Using PBEsol in GPAW 26.7.0, we went through 12 crystals that contain selenium one candidate at a time, looking for one with a band gap of 1.883 eV, within 0.080 eV. Earlier calculations give the mean nearest-neighbour distance for every candidate, as summarised in the following table.

```
candidate           mean nearest-neighbour distance (Å)
Zn2Cd2TeSe3 (Pm)                                  2.509
ZnCd3Se4 (P-43m)                                  2.521
HgSe (P6_3/mmc)                                   2.637
Cd2SnTeSe2 (Immm)                                 2.839
AgAsSe2 (R-3m)                                    2.726
ZnBeSe2 (P-4m2)                                   2.296
Zn3CdTe2Se2 (Cmm2)                                2.531
BaSeS (Cc)                                        2.581
Zn2BeSe3 (I-4m2)                                  2.345
NaGaSe2 (I-42d)                                   2.535
ZrZnAg2Se4 (I-42m)                                2.503
MnGaSe2Cl (P2/m)                                  2.523
```

Earlier results for crystals that contain selenium show that those with a larger mean nearest-neighbour distance mostly have a smaller band gap, and we use this to guide the choice among them. First in line is HgSe. Its band gap is 0.000 eV. Since the value is too low, the next candidate should have a smaller mean nearest-neighbour distance. We chose ZnBeSe2, with 2.296 Å, and found 2.363 eV. A linear estimate from the two latest results points to a mean nearest-neighbour distance around 2.365 Å, and Zn2BeSe3 (2.345 Å) is the nearest candidate still left. It gives 1.925 eV. That result lies within the tolerance, which makes this crystal the one sought. The search took three runs in total.